The task is to find the biaxial strain in the (100) plane at which the strain normal to the plane of Ni3Ru7 (Amm2) reaches −0.5 %, within 0.1 %. Calculations with PBE in VASP answer it. Settings are fixed in advance. They are -1.6, -0.8, +0.8 and +1.6 %, and runs are possible at these only.

First run: at +1.6 %, the value is −0.9 %. So far the result is too low. Since a crystal that is stretched in a plane usually gets thinner across it, the search moves to +0.8 %. That run gives −0.5 %. This is within the tolerance. The search ends.